The share of Ga replaced by Al at which GaN (wurtzite) reaches a given lattice parameter a

At what share of Ga replaced by Al does the lattice parameter a of GaN (wurtzite) come to 3.17 Å, within 0.01 Å? This is answered by calculations with PBE, carried out in Quantum ESPRESSO. The settings covered by the runs are 0, 33.3, 50, 83.3 and 100 %. No other settings can be checked with this data.

The first run, at 33.3 %, gives 3.19 Å.

Since the value is too high and the direction is not yet known, a second run is made at 50 %. The result is 3.17 Å. That lies close enough to the target of 3.17 Å, so no further runs are needed.